Tuning the density of states near the Fermi level of Zr2Ti2NbN5 (C2/m) by thickness of a film with (100) faces

At which thickness of a film with (100) faces does the density of states near the Fermi level of Zr2Ti2NbN5 (C2/m) reach 0.48 states/eV per atom, within 0.01 states/eV per atom? Calculations with PBE in VASP answer this. The data set covers 4.5, 9.1, 13.6 and 18.2 Å and no other settings.

The first run, at 18.2 Å, gives 0.42 states/eV per atom. The first run used a setting at one end of the range. Its result was too low. Only settings on one side are left. The next run uses 9.1 Å and gives 0.56 states/eV per atom. Since the target lies between the runs at 9.1 Å and 18.2 Å, we try 13.6 Å. The result is 0.48 states/eV per atom. This matches the target of 0.48 states/eV per atom within the tolerance. The search stops after three runs.